Target: a density of states near the Fermi level of 0.456 states/eV per atom (tolerance 0.009 states/eV per atom) for VWB2 (Amm2), adjusted through the share of B replaced by C. Method: LDA, SIESTA 5.4.2. Structural relaxation was carried out beforehand with r2SCAN. The computed settings are restricted to 0, 25, 50, 75 and 100 %.

The search starts at 100 %, with a result of 0.567 states/eV per atom. A value that is too high at the very end of the range leaves only the settings on one side to be tried, and the search accordingly moved to 50 %, where the result was 0.508 states/eV per atom.

The last two results, connected by a straight line, meet the target at about 6 %. At 0 %, the closest available setting, the result is 0.428 states/eV per atom. From a straight line through the previous two runs, the target is expected at about 18 %. The next run was therefore made at 25 % and gives 0.473 states/eV per atom. The target of 0.456 states/eV per atom lies between the results for the neighbouring settings 0 % and 25 %, but neither is within the tolerance. The closest is 25 %, with 0.473 states/eV per atom. Linear interpolation between the two results reaches the target at about 16 %.

The following table lists all runs in chronological order.

| share replaced (%) | DOS within 0.4 eV of the Fermi level (states/eV per atom) |
|---|---|
| 100 | 0.567 |
| 50 | 0.508 |
| 0 | 0.428 |
| 25 | 0.473 |